### Tuning the density of MnGa4 (Im-3m) by biaxial strain in the (001) plane

Here we look for the biaxial strain in the (001) plane at which the density of MnGa4 (Im-3m) equals 6.492 g/cm³, within 0.020 g/cm³, based on PBEsol calculations in VASP 6.6.1. Runs are available only at the following settings: 0, +1.2, +2.4 and +3.6 %.

At 0 %, the starting point, the result is 6.597 g/cm³.

Going to +2.4 % is the natural next step, because the value is too high and stretching a crystal usually lowers its density. The run at +2.4 % gives 6.384 g/cm³.

A straight line through the last two runs reaches the target at about +1.2 %. The nearest available setting is +1.2 %, which gives 6.492 g/cm³.

The result lies within the tolerance, and the search is finished.